Runs with PBEsol in VASP are used to find the share of In replaced by Sn at which the lattice parameter a of In2AsN (R3m) equals 3.896 Å within 0.003 Å. Calculations are available only at the following settings: 0, 7.14, 12.5 and 25 %.

A first calculation at 25 % yields 3.931 Å. Starting at an extreme setting gave a value above the target. The remaining candidates therefore all lie on one side, and 7.14 % is tried next. The result is 3.878 Å. A straight line through the last two runs reaches the target at about 13.2 %. The nearest available setting is 12.5 %, which gives 3.896 Å. With this value inside the tolerance, no further runs are needed.